Which of 15 crystals that contain magnesium has an elastic constant C13 of 55.54 GPa, within 2.00 GPa? We calculate the elastic constant C13 with PET-OMat-S+D3(BJ) in UPET 0.3.1, one candidate at a time.

Previous calculations supply the mean nearest-neighbour distance for all candidates, which the table shows.

| candidate | structure | mean nearest-neighbour distance (Å) |
|---|---|---|
| MgZn2Te2Se | I-4m2 | 2.5855 |
| Mg3P2 | P-3m1 | 2.5596 |
| RbMgSb | P4/nmm | 3.1715 |
| LiMg6InO8 | P4/mmm | 2.0732 |
| Mg2SeS | P-4m2 | 2.4760 |
| MgMnTe2 | P3m1 | 2.7201 |
| MgSc2Se4 | R-3m | 2.5411 |
| CaMg2BiAs | P3m1 | 2.8037 |
| Mg3TeSe2 | I-4m2 | 2.6072 |
| MgCl2 | R-3m | 2.5027 |
| Mg5Te4Se | I-4 | 2.6753 |
| Mg3HgSeS3 | P3m1 | 2.4686 |
| MgCdSn2As4 | I-4 | 2.6144 |
| MgSnN2 | R-3m | 2.2270 |
| Mg2AsI | R3m | 2.6032 |

Among crystals that contain magnesium, a larger mean nearest-neighbour distance mostly goes with a lower elastic constant C13, according to earlier results. This guides our next pick.

The first candidate is CaMg2BiAs. It gives 27.49 GPa.

That is too low, so we turn to a crystal with a smaller mean nearest-neighbour distance: Mg2SeS, with 2.4760 Å. It gives 47.39 GPa.

A linear estimate from the last two results points to a mean nearest-neighbour distance of about 2.3418 Å. We take MgSnN2, at 2.2270 Å the closest remaining candidate, and obtain 55.49 GPa.

This is the crystal we are looking for, so the search stops here.